**Finding the share of Al replaced by Ga that gives AlN (rock salt) a chosen density**

At which share of Al replaced by Ga does the density of AlN (rock salt) reach 7.024 g/cm³, within 0.200 g/cm³? This section answers the question with PBEsol calculations in VASP. You may choose only among 0, 25, 50, 75 and 100 %, since no other settings can be run.

We start at 0 %. This gives 4.114 g/cm³. The first run was made at an extreme setting, and the result was below the target. This leaves settings on one side only. We therefore try 25 % next and obtain 4.999 g/cm³. Following a straight line through the last two points, the target should lie near 82 %. So the next run is at 75 %, the closest setting, and gives 6.629 g/cm³. Since the last step fell short of the target, we go on to 100 %. The result is 7.387 g/cm³. The target 7.024 g/cm³ lies between the results for 75 % and 100 %, which are neighbouring settings, but neither result is within the tolerance. The closest is 100 %, with 7.387 g/cm³. A straight line between the two results reaches the target at about 88 %.